Which biaxial strain in the (110) plane gives LiGeBO4 (I-4) the wanted maximum zone-centre phonon frequency without LO shift

This exercise finds the biaxial strain in the (110) plane giving LiGeBO4 (I-4) a maximum zone-centre phonon frequency without LO shift of 916.9 cm⁻¹, within 0.7 cm⁻¹. All runs are PBEsol calculations in VASP 6.6.1. Only the settings -0.5, 0, +0.5 and +1 % are available for runs.

The first run, at 0 %, gives 924.1 cm⁻¹. The result exceeds the target. A second run at +1 % is needed to see the trend, and it yields 916.5 cm⁻¹. The deviation from the target of 916.9 cm⁻¹ is within the tolerance, so no further runs are needed.